The question addressed here is at which pressure the volume per atom of NbSbP2Cl2 (P-6m2) equals 22.94 Å³ to within 0.06 Å³. Calculations with PBE+D3(BJ) in VASP are used to answer it. The available runs are restricted to the settings 0, 0.5, 1 and 2 GPa.

The search starts at 0 GPa, where the result is 23.69 Å³. The last value was too high. Because pressure lowers the volume per atom, the search continued at 1 GPa, where the value is 22.98 Å³. With this result the target of 22.94 Å³ is met within the tolerance, and the search ends.